We want to find the biaxial strain in the (010) plane at which CsPbBr3 (Pnma) has a volume per atom of 38.037 Å³, within 0.030 Å³. To find it, we use calculations with r2SCAN, carried out in VASP. Calculations are available only at the following settings: -1.5, -1, -0.5 and 0 %.

A first run at -1.5 % yields 37.816 Å³. The value so far is too low. Since stretching a crystal usually gives it more volume, the next setting should lie on the side this indicates, so we try -0.5 %. It gives 38.246 Å³. Taking the last two runs and joining them with a straight line, we expect the target at roughly -0.99 %. The closest available setting, -1 %, gives 38.029 Å³. This is within the tolerance of the target, so the search ends here.